For ZnCdTeSe (R3m), we search for the thickness of a film with (11-20) faces at which the electron affinity equals 3.5 eV within 0.1 eV. All runs use revPBE+D3 in SIESTA. Before these calculations, PBE relaxes the crystal structures. Runs are possible at 6.6, 10.9, 15.3 and 19.7 Å, and at no other setting.

We start at 19.7 Å and obtain 4.0 eV. We start at the end of the available settings, and the value comes out too high. The remaining settings all lie on one side, so we take 10.9 Å next and find 3.7 eV. That moves toward the target but falls short, so the next run is at 6.6 Å, which yields 3.5 eV. With this run the target 3.5 eV is met within the tolerance. The search is complete after three runs.

All runs from the steps above appear below, in the order of calculation.

| thickness (Å) | electron affinity (eV) |
|---|---|
| 19.7 | 4.0 |
| 10.9 | 3.7 |
| 6.6 | 3.5 |